This search goes through 11 crystals of space group P3m1, calculating one minimum direct gap at a time with PW91 in VASP 6.6.1, until one comes within 0.1 eV of 1.9 eV. The table below collects the volume per atom of the candidates, taken from earlier calculations.

```
candidate   volume per atom (Å³)
Mg3SeS2                    24.23
BaGeCO                     18.06
Zn3TeSeS                   24.33
Zn6Te2Se3S                 24.89
ZrHfSiO6                   10.10
Mg2Zn2SeS3                 22.44
SiSn                       28.12
Si3Ge5                     22.56
Zn2CdHgS4                  23.27
ZrHfTiO6                   10.50
AlGa2As2P                  22.70
```

The choice of candidate is guided by earlier results for crystals of space group P3m1, in which a larger volume per atom mostly came with a smaller minimum direct gap.

For Si3Ge5, the first candidate, the calculated minimum direct gap is 0.3 eV. That is too low. Moving to a smaller volume per atom, we take ZrHfTiO6, whose volume per atom is 10.50 Å³. Its result is 1.9 eV. This crystal is the one we were looking for, so the search ends after two runs.